Among 9 crystals of three elements, one with an effective hole mass of 0.97 mₑ is wanted. Results within 0.08 mₑ count as a match. The effective hole mass comes from PBE calculations in GPAW, done for one candidate after another. Earlier calculations give the minimum direct gap for every candidate. We collect them in the following table.

```
candidate            minimum direct gap (eV)
TaBiSe4 (C2/c)                           0.8
Na3PSe4 (P-42_1c)                        1.1
SiC3O8 (P3m1)                            2.1
Zn2In2O5 (P6_3/mmc)                      0.8
HfTi3O8 (Cmmm)                           2.1
Ca2PbF6 (P-3m1)                          5.0
CaCdF4 (P4/mmm)                          4.3
TaNbS5 (Pmn2_1)                          0.9
Hf3Ge3N8 (C2)                            1.7
```

Among crystals of three elements, a larger minimum direct gap mostly goes with a larger effective hole mass. This is known from earlier results. It helps us choose the next candidate.

1. The first candidate is CaCdF4. Its effective hole mass comes out as 2.03 mₑ.
2. This is too high. The next choice is SiC3O8, which has a smaller minimum direct gap of 2.1 eV. Its result is 1.48 mₑ.
3. The last result is above the target. So I looked for a smaller minimum direct gap. Hf3Ge3N8 has a minimum direct gap of 1.7 eV and gives 0.90 mₑ.

The target of 0.97 mₑ is met within the tolerance. The search over crystals took three runs.